Finding the share of Te replaced by Se that gives MgCdTe2 (I-42d) a chosen density

The target is a density of 4.50 g/cm³ for MgCdTe2 (I-42d), within 0.01 g/cm³, and the variable to adjust is the share of Te replaced by Se. Each run was a calculation with PET-OMat-S in UPET. The calculations were limited to the settings 0, 25, 50, 75 and 100 %. Any answer therefore refers to one of these values rather than to a point in between.

I started at 25 %, which gives 4.56 g/cm³. This is too high. One result is not enough to tell which way to move, so a second run was done at 75 %, and it gives 4.42 g/cm³. A straight line through the last two runs reaches the target at about 46 %. The nearest available setting is 50 %, which gives 4.49 g/cm³. This is close enough to 4.50 g/cm³ to meet the tolerance, and so the search ended.